Task: among 9 crystals of space group P-6m2, find one with an elastic constant C44 of 41.8 GPa, within 2.0 GPa. The elastic constant C44 is calculated one candidate at a time with PET-OMat-S in UPET. Candidates and their mean nearest-neighbour distance, from earlier calculations:

| candidate | mean nearest-neighbour distance (Å) |
|---|---|
| Al2NiAg | 2.5519 |
| V3Mn3SnPb | 2.5291 |
| CoCu6Pt | 2.5595 |
| Ti4AlPbC2 | 2.3418 |
| TiNb3C2N2 | 2.2012 |
| Fe2CoPd | 2.5213 |
| RbGa6Au4 | 2.7834 |
| Na6SeC | 2.7092 |
| Hf6VSiC4 | 2.3706 |

Earlier results for crystals of space group P-6m2 show that a larger mean nearest-neighbour distance mostly goes with a lower elastic constant C44. This guides the choice.

First up: Ti4AlPbC2. Result: 83.6 GPa. Above target, so CoCu6Pt is chosen for its larger mean nearest-neighbour distance of 2.5595 Å. It yields 40.8 GPa. This is the crystal that was looked for.